Using r2SCAN in the unnamed plane-wave code, we searched among 11 crystals that contain cadmium for one whose density is 4.47 g/cm³, allowing a deviation of 0.08 g/cm³, and calculated the candidates one by one.

We started from the known mean atomic mass of all candidates, given in the table below.

```
candidate             mean atomic mass (u)
CdBi2O6 (Pmn2_1)                     69.60
Mg2Cd (antifluorite)                 53.67
Mg2Cd3S5 (I-4m2)                     54.61
ZnCdTe2 (Pmn2_1)                    108.25
CdCu2SiS4 (I-4)                      49.48
Cd5TeSe3S (Imm2)                     95.86
MgCd3Te2Se2 (P3m1)                   96.83
Zn2Cd3Se2S3 (R3m)                    72.21
MgCdSi2As2P2 (P-4)                   50.58
CdZnS2 (I-42d)                       60.48
Zn3Cd2Te3Se2 (Cm)                    96.17
```

The selection was guided by the trend seen earlier for crystals that contain cadmium, in which a higher mean atomic mass mostly comes with a higher density.

1. A first calculation, for CdCu2SiS4, yielded a density of 4.28 g/cm³.
2. The result was too low. We therefore chose a candidate with a higher mean atomic mass, Mg2Cd with 53.67 u, and obtained 3.55 g/cm³.
3. The value for Mg2Cd went the wrong way, contrary to the rule we had assumed, so other influences besides the mean atomic mass must play a part. We kept searching. As that fell short of the target, CdBi2O6 followed, a crystal with a higher mean atomic mass (69.60 u), and it gave 8.17 g/cm³.
4. A linear estimate from the latest two points places the target at a mean atomic mass of about 56.84 u, and Mg2Cd3S5, whose mean atomic mass of 54.61 u is closest among those left, gave 3.74 g/cm³.
5. A straight line through the last two results puts the target at a mean atomic mass of about 57.08 u. Of the remaining candidates, CdZnS2 comes nearest with 60.48 u, and it gave 4.51 g/cm³.

The search therefore stopped with this crystal as the one being looked for.